The question addressed was which of 11 crystals of space group Cmc2_1 attains a band gap of 1.37 eV, within 0.20 eV. The band gap was calculated successively for single candidates, using LDA with GPAW.

From earlier calculations, the following values of volume per atom are available for the candidates.

| candidate | volume per atom (Å³) |
|---|---|
| Li2SiO3 | 9.63 |
| Al3As2N | 17.21 |
| AlB2P3 | 13.83 |
| Si2N2O | 11.84 |
| Ga3As2N | 17.89 |
| TiNbMn2Fe2 | 11.91 |
| Ge2N2O | 13.64 |
| Li2GeO3 | 10.40 |
| K2Se3 | 27.02 |
| WP2 | 14.27 |
| Al2GaAs3 | 22.36 |

Earlier results for crystals of space group Cmc2_1 show that those with a larger volume per atom mostly have a smaller band gap. This is used to guide the choice of candidates.

A first calculation for Ge2N2O gave 2.86 eV.

The value exceeds the target. Accordingly, Ga3As2N, whose volume per atom is larger at 17.89 Å³, was calculated next and yielded 0.73 eV.

A linear estimate from the last two results indicated a volume per atom of about 16.61 Å³. The nearest remaining candidate, Al3As2N (17.21 Å³), yielded 1.47 eV.

This crystal is therefore the one that was sought, and the search is ended.